### TiWO5 (Pmn2_1): finding the thickness of a film with (100) faces that gives a chosen minimum direct gap

The task is to find the thickness of a film with (100) faces that gives TiWO5 (Pmn2_1) a minimum direct gap of 2.63 eV, to within 0.05 eV. The minimum direct gap is calculated with revPBE in SIESTA. Before these calculations, the structures were relaxed with PBE. Only the settings 3.8, 5.7, 7.6 and 9.5 Å can be computed.

A first calculation at 9.5 Å gives 1.61 eV. With the first run at the edge of the range and its value too low, one side of the range is closed. The next run is at 5.7 Å. Its value is 2.49 eV. A further step in the same direction is needed. The run at 3.8 Å gives 2.66 eV. This lies within the tolerance. The search ends here.